At what biaxial strain in the (11-20) plane does the density of MoSiC2 (P3m1) reach 5.19 g/cm³, within 0.02 g/cm³? Calculations with PET-MAD-S 1.6 in UPET are used to answer this. The available runs are limited to the settings 0, +1.5, +3 and +4.5 %.

At +1.5 %, the starting point, the result is 5.24 g/cm³. Given that stretching a crystal usually lowers its density, a value that is too high points towards +4.5 %. The run at that setting gives 5.02 g/cm³.

Since the results at +1.5 % and +4.5 % bracket the target, +3 %, which lies between the two, is tried next and gives 5.13 g/cm³. No available setting meets the target. Settings +1.5 % and +3 % are adjacent and bracket 5.19 g/cm³, yet both miss it by more than the tolerance. The nearer result, 5.24 g/cm³, comes from +1.5 %, and a straight line between the two results crosses the target at roughly +2.2 %.